The aim of this experiment is to find the biaxial strain in the (110) plane at which BaHf2PbO6 (P4/mmm) has a band gap of 3.257 eV, with a tolerance of 0.010 eV. The runs use PBEsol in VASP 6.6.1. Calculations are available only at the following settings: 0, +0.75, +1.5 and +2.25 %.

Run 1 is made at 0 %. It gives 3.415 eV. The value obtained at the extreme setting used first is too high. This leaves only the settings on one side to be examined, beginning with +0.75 %, for which the calculation gives 3.341 eV. Assuming a straight-line dependence through the last two runs, the target would be met at about +1.60 %. At +1.5 %, the nearest available setting, the result is 3.263 eV. This value satisfies the tolerance, so the protocol stops at this point.